Using r2SCAN+rVV10 in the unnamed plane-wave code, we calculate the effective electron mass of 8 crystals of space group Cm one by one until we find an effective electron mass of 0.43 mₑ within 0.05 mₑ. From earlier calculations we have the following values of band gap for the candidates.

| candidate | band gap (eV) |
|---|---|
| CuCNO | 2.500 |
| Bi3SbTe5Se | 0.506 |
| Y2TiSiO7 | 4.856 |
| Y2HfSiO7 | 5.137 |
| Ge4TeSe2S | 0.994 |
| La3LuO6 | 4.241 |
| Sn4Se3S5 | 1.234 |
| Y2ZrSiO7 | 5.108 |

In earlier work on crystals of space group Cm, crystals with a larger band gap mostly had a larger effective electron mass. We rely on this trend, within crystals of space group Cm, to pick the next candidate.

1. The first candidate is Y2TiSiO7, and its effective electron mass comes out as 2.97 mₑ.
2. That is too high, so the next candidate has a smaller band gap: Bi3SbTe5Se, with 0.506 eV. It gives 0.14 mₑ.
3. Drawing a straight line through the last two results, we expect the target at a band gap of roughly 0.952 eV. We take Ge4TeSe2S (0.994 eV) and obtain 0.25 mₑ.
4. With the value too low, the next choice is Sn4Se3S5, which has a larger band gap of 1.234 eV and gives 0.52 mₑ.

The search ends here without a match. From the results so far and the rule we used to guide the search, the crystal we want should have a band gap between 0.994 eV and 1.234 eV, but none of the untried candidates falls in that range. The closest result was that of Sn4Se3S5, at 0.52 mₑ.